**Finding the biaxial strain in the (0001) plane that gives K4ZnP2 (R-3m) a target density**

At what biaxial strain in the (0001) plane does the density of K4ZnP2 (R-3m) come to 1.92 g/cm³, within 0.01 g/cm³? To find out, we ran PBEsol calculations in the unnamed plane-wave code at several settings. The calculations can only be carried out at 0, +1.5, +3 and +4.5 %, so the answer has to come from among these settings.

A first run at +4.5 % comes out at 1.88 g/cm³. Our current value is too low. Physics points the way here: stretching a crystal usually lowers its density. Following that, we moved to +3 % and obtained 1.93 g/cm³. This lies within the tolerance of the target, so the search ends here, after two runs.